# Finding a suitable effective electron mass among crystals of space group Pm-3m

We have 9 crystals of space group Pm-3m and want one whose effective electron mass is 0.45 mₑ, give or take 0.02 mₑ. The effective electron mass is calculated with ABINIT at the PBEsol level, one crystal at a time. The table below lists the minimum direct gap of each candidate, taken from earlier calculations.

```
candidate  minimum direct gap (eV)
Ca3PF3                       2.180
Mg3SbH3                      1.556
Na3AuO                       1.000
Ca3BiCl3                     1.653
Ca3PCl3                      1.655
Mg3AsH3                      2.151
Ca3AsCl3                     1.668
Ca3PH3                       2.704
Mg3PH3                       2.451
```

Among crystals of space group Pm-3m, a larger minimum direct gap has mostly gone with a larger effective electron mass in earlier results, and this helps us decide what to try next.

The first candidate is Na3AuO. Its effective electron mass comes out as 0.24 mₑ. The result is below the target, so the next candidate should have a larger minimum direct gap. We choose Mg3AsH3, with 2.151 eV, and get 0.25 mₑ. That is too low, so we pick a crystal with a larger minimum direct gap: Ca3PH3, whose minimum direct gap is 2.704 eV. It gives 0.66 mₑ. Using a linear estimate from the last two results, the target should lie at a minimum direct gap of about 2.421 eV. The nearest candidate left is Mg3PH3, at 2.451 eV, which gives 0.28 mₑ. Here the search finishes, and it has not turned up the crystal we wanted. Based on our results and on the rule used to choose candidates, a minimum direct gap between 2.451 eV and 2.704 eV would be expected, but none of the candidates still untried has one. Of everything we computed, Mg3PH3's value of 0.28 mₑ was the closest.